### Search among films that contain antimony for a target ionisation energy

This section searches 14 films that contain antimony for an ionisation energy of 4.56 eV, within 0.07 eV. Each candidate is calculated in turn with PBE in CP2K 2026.2. The table shows the band gap for each candidate. These values were obtained in earlier calculations.

\begin{tabular}{lrrr}
\hline
candidate & crystal structure & film & band gap (eV) \\
\hline
Al4SbAs3(010) & Cm & 10.4 Å & 0.7 \\
GaInSbP(11-20) & R3m & 4.3 Å & 1.6 \\
In3Sb2As(010) & Imm2 & 6.8 Å & 0.4 \\
Ga3Sb2As(11-20) & P3m1 & 6.4 Å & 0.2 \\
LaZnSbO(100) & P4/nmm & 6.4 Å & 0.2 \\
AlInSbAs(11-20) & R3m & 4.4 Å & 1.5 \\
PtSb2(001) & Pa-3 & 6.5 Å & 0.2 \\
AlGaSbP(11-20) & P3m1 & 8.2 Å & 1.2 \\
Sb4Te5Se(010) & Cm & 8.5 Å & 0.9 \\
Si2Ge2SbN3O2(100) & – & 10 Å, Sb at the surface & 1.0 \\
LuY2Ni3Sb3(11-20) & P3m1 & 4.5 Å & 0.3 \\
AlGaIn2Sb4(010) & Cm & 9.1 Å & 0.8 \\
GaInSbAs(100) & Pmm2 & 10.9 Å & 0.4 \\
Al2GaSbAs2(010) & Cm & 4.2 Å & 1.7 \\
\hline
\end{tabular}

Among films that contain antimony, a larger band gap mostly goes with a higher ionisation energy. The search uses this to pick candidates.

Candidate 1 is LuY2Ni3Sb3(11-20), with an ionisation energy of 3.42 eV. The value is below the target. The next candidate should have a larger band gap. AlGaSbP(11-20) has 1.2 eV, and it gives 5.15 eV. A linear estimate from the last two results gives a band gap of about 0.9 eV. The closest remaining candidate is Sb4Te5Se(010), with 0.9 eV. Its result is 4.52 eV. This is within the tolerance. This crystal is the one sought.